Matching the volume per atom of Ti4C3N (R-3m) to a target value through the biaxial strain in the (0001) plane

For Ti4C3N (R-3m), the biaxial strain in the (0001) plane giving a volume per atom of 9.324 Å³ (within 0.020 Å³) is determined by a series of GFN1-xTB runs in tblite 0.8.0. Calculations are available for -3, -2, -1 and 0 % only.

Starting at 0 %, a value of 9.665 Å³ is obtained.

The result is too high, and stretching a crystal usually gives it more volume. The next setting is therefore -2 %, for which 9.429 Å³ is obtained.

A straight line through the last two runs reaches the target at about -2.9 %. The nearest available setting, -3 %, gives 9.311 Å³.

The target is thus met within the tolerance after three runs.